This search covers 13 crystals that contain cadmium. It looks for a minimum direct gap of 1.16 eV, within 0.10 eV. Each run is a PBE calculation in FLEUR for a single candidate. The calculations used structures relaxed earlier with PBEsol. The mean atomic mass is available for all candidates. The table shows it.

| candidate | mean atomic mass (u) |
|---|---|
| Mg2ZnCdO4 (P3m1) | 36.3 |
| MgCdHgSe3 (P3m1) | 95.7 |
| Cd4Te2SeS (Pm) | 102.0 |
| CdZnS2 (R3m) | 60.5 |
| ZnAl4CdO8 (F-43m) | 29.6 |
| Cd4TeS3 (P-4m2) | 84.2 |
| Zn2CdO3 (Imm2) | 48.5 |
| Cd3HgTe4 (R3m) | 131.0 |
| Mg2ZnCdSe4 (P3m1) | 67.8 |
| GaIn3Cd2O8 (R-3m) | 54.8 |
| K4CdAs2 (R-3m) | 59.8 |
| Zn3CdTe4 (P-43m) | 102.4 |
| SrCdF4 (R-3m) | 46.0 |

Guide for the search: earlier results for crystals that contain cadmium. In these, the minimum direct gap is mostly smaller where the mean atomic mass is higher.

1. The search starts with SrCdF4. The calculated minimum direct gap is 4.65 eV.
2. Since the value is too high, Cd3HgTe4 follows. Its mean atomic mass of 131.0 u is higher. The calculation gives 0.20 eV.
3. A linear estimate from the last two results gives a mean atomic mass of about 112.7 u. The closest remaining candidate is Zn3CdTe4, with 102.4 u. Its result is 1.11 eV.

The tolerance is met. This crystal is the result of the search.